**Setting the lattice parameter c of AlGa3O6 (Cm) by adjusting the pressure**

The aim of this search is to find the pressure at which the lattice parameter c of AlGa3O6 (Cm) reaches 5.7506 Å, within 0.0030 Å. The question is answered with PBEsol calculations in VASP. The calculations are possible at the settings 0, 3, 6, 9 and 12 GPa and at no others.

Starting at 0 GPa, the calculation returns 5.7748 Å. Pressure usually shortens the lattice parameters, as is known from physics. With the current value too high, this fixes the side on which the next setting lies, and 3 GPa was therefore run. Its result was 5.7514 Å. With this result the target of 5.7506 Å is met within the tolerance, and the search ends.